The question is at what biaxial strain in the (10-10) plane the in-plane stress of ZnCdTeSe (R3m) equals -1.29 GPa, give or take 0.20 GPa. Each run is a Stillinger-Weber calculation in LAMMPS. The available settings are -2.4, -1.2, +1.2 and +2.4 %, and no others.

Run one is at +2.4 % and yields 2.14 GPa.

So far the result is too high. We know that more stretching needs more tensile stress. That points to -1.2 %, which gives -1.17 GPa. Close enough to the target of -1.29 GPa. The search ends after two runs.